To find the biaxial strain in the (110) plane at which AlNi (CsCl type) attains a strain normal to the plane of 0.82 %, within 0.08 %, we performed a series of PET-MAD-S 1.6 calculations with UPET. Since runs are possible only at -1.6, -0.8, +0.8 and +1.6 %, the answer is restricted to these values.

Starting at -0.8 %, we obtain 0.40 %.

It is known that a crystal that is stretched in a plane usually gets thinner across it. As the current result was too low, this pointed to -1.6 % as the next setting, and the run there gave 0.82 %. This value lies within the tolerance, so the search was complete after two runs.